## Finding the strain along [001] under uniaxial stress that gives ZrGeTe (P4/nmm) the wanted volume per atom

The goal is a volume per atom of 21.844 Å³ for ZrGeTe (P4/nmm), with a tolerance of 0.006 Å³, and the setting we vary is the strain along [001] under uniaxial stress. Each run is a PBE calculation in GPAW 26.7.0. Runs exist for -0.5, 0, +0.5 and +1 %. Those are the only settings we can pick from.

The first run, at 0 %, gives 21.893 Å³. The value so far is too high. We know that stretching a crystal usually gives it more volume, so the next setting should lie on the side that corrects this. That points to -0.5 %, which gives 21.848 Å³. That's close enough to 21.844 Å³: -0.5 % gives 21.848 Å³, and we needed two runs.